The task: find the biaxial strain in the (010) plane at which TaW6 (Fmmm) has a strain normal to the plane of 0.9 %, within 0.2 %. We use EAM in LAMMPS 22 Jul 2025 for each run. Only a fixed set of settings can be run: -2, -1, +1 and +2 %.

The first run, at +1 %, gives -0.8 %. The last value was too low. Since a crystal that is stretched in a plane usually gets thinner across it, the right move is toward -2 %. The result there is 1.6 %.

Using a straight line through the last two runs, we expect the target near -1.1 %. The closest setting is -1 %, and it gives 0.8 %. This is close enough to the target of 0.9 %, and we stop after three runs.